A wanted elastic constant C12 for LiGa2Ir (Heusler) by adjusting the pressure

Sought: the pressure that brings the elastic constant C12 of LiGa2Ir (Heusler) to 152.0 GPa, within 3.0 GPa. Each run uses PBEsol in VASP. Only the settings 0, 3, 6, 9 and 12 GPa are available for calculation, and no values in between can be run.

At 0 GPa, the first calculation gives 130.7 GPa. Since the first run already used an end setting and fell short, the remaining candidates all lie on one side of it. Of these, 6 GPa was tried next and gave 159.7 GPa. Drawing a straight line through the last two results puts the target near 4.4 GPa. The run at 3 GPa, the nearest setting, gives 145.2 GPa. No available setting meets the tolerance. The target of 152.0 GPa falls between the results of the adjacent settings 3 GPa and 6 GPa, with 3 GPa the closer at 145.2 GPa. By linear interpolation the target would be reached at about 4.4 GPa.